# Determination of the strain along [100] under uniaxial stress that yields a prescribed density in ZrHf2TiO8 (P-42m)

Calculations with MACE-MPA-0+D3(BJ) in MACE 0.3.16 are used to find the strain along [100] under uniaxial stress for which ZrHf2TiO8 (P-42m) attains a density of 7.965 g/cm³, to within 0.006 g/cm³. The settings considered here are restricted to -1.6, -0.8, 0, +0.8 and +1.6 %.

The search is begun at 0 %, where 7.953 g/cm³ is found. It is known that stretching a crystal usually lowers its density. With the current value too low, the calculation was therefore repeated at −1.6 %, which yielded 8.014 g/cm³. As −1.6 % and 0 % give values on either side of the target, the setting −0.8 % between them is examined, yielding 7.983 g/cm³. The results for −0.8 % and 0 % lie on either side of 7.965 g/cm³, and no other settings are available between them. Since both miss the tolerance, the search is concluded without success. The closer result, 7.953 g/cm³, belongs to 0 %, and a linear estimate places the target near −0.32 %.

The following table gathers every run reported here, in order of execution.

\begin{tabular}{lr}
\hline
strain (\%) & density (g/cm³) \\
\hline
0 & 7.953 \\
-1.6 & 8.014 \\
-0.8 & 7.983 \\
\hline
\end{tabular}